Runs with PBEsol in GPAW 26.7.0 determine the biaxial strain in the (010) plane at which SiGe2SnO8 (Immm) has a band gap of 2.24 eV, within 0.02 eV. Runs are possible at -2.4, -1.6, -0.8 and 0 % only.

A first run at 0 % returns 1.93 eV. The first result, from a setting at the end of the range, lies below the target. The remaining settings all lie on one side, and the search picks -1.6 % from them. This run returns 2.25 eV.

With this result inside the tolerance, the search concludes after two runs. Exactly 2.24 eV would follow at about -1.550 %, by interpolation between the runs.